**Selecting by change in volume per atom from a set of point defects in crystals that contain gallium**

Which of 12 point defects in crystals that contain gallium has a change in volume per atom of 0.8 %, within 0.1 %? The change in volume per atom is calculated with PBEsol in GPAW, one candidate at a time. The table below lists the distance to the site's neighbours for each candidate, taken from earlier calculations.

```
candidate    crystal structure                                             defect  mean distance to neighbours (Å)
GaInAs2                  P-4m2                         Cd-doped, cell of 32 atoms                            2.601
Ga3AlAs4                 P-4m2    8.33% Sn, +1% biaxial strain in the (001) plane                            2.629
AlGa3In2As6                 Pm                         Cd-doped, cell of 24 atoms                            2.572
Al2GaInSe6                  P1                                           16.7% Ti                            2.449
Ga2CdSe4                   I-4                         Tl-doped, cell of 35 atoms                            2.823
GaInS3                     R32                                             25% Ge                            2.527
Ga5SbAs4                   R3m                         Pb-doped, cell of 30 atoms                            2.735
GaInSbAs                  Pmm2  12.5% Zn, −2.4% biaxial strain in the (100) plane                            2.521
LiGaTe2                  I-42d                         Al-doped, cell of 40 atoms                            2.620
AlGa5As6                  P3m1                         Zn-doped, cell of 48 atoms                            2.424
AlGa2InAs4                  Pm                         Si-doped, cell of 32 atoms                            2.419
Ga3SbS4                 I4/mmm                         Sn-doped, cell of 32 atoms                            2.714
```

For point defects in crystals that contain gallium, earlier results suggest that the change in volume per atom tends to be larger when the distance to the site's neighbours is larger. We let this guide the search. We start with GaInSbAs with 12.5% Zn. The calculation gives -0.4 %. This is too low, so we turn to a crystal with a larger distance to the site's neighbours: Pb-doped Ga5SbAs4, with 2.735 Å. It gives 2.7 %. From a straight line through the last two results we estimate a distance to the site's neighbours of 2.604 Å. The nearest candidate left is Cd-doped GaInAs2, with 2.601 Å, giving 0.8 %. The result fits the target of 0.8 %, so this is the crystal we wanted. In all, the search took three runs.